**Adjustment of share of I replaced by Te to reach a set lattice parameter a for BiI (C2/m)**

For BiI (C2/m), the share of I replaced by Te giving a lattice parameter a of 14.567 Å, to within 0.030 Å, was sought through a series of calculations with r2SCAN+D3(BJ) in the unnamed plane-wave code. At no setting other than 0, 8.33, 12.5 and 25 % was a run possible.

The first run, at 12.5 %, gave 14.392 Å. The result fell short of the target, but one run alone did not indicate the direction. A second run at 0 % gave 14.839 Å. From the last two runs, a linear estimate placed the target at roughly 7.6 %. The nearest setting available was 8.33 %, which gave 14.582 Å. The result lay within the tolerance around the target of 14.567 Å, so no further run was made.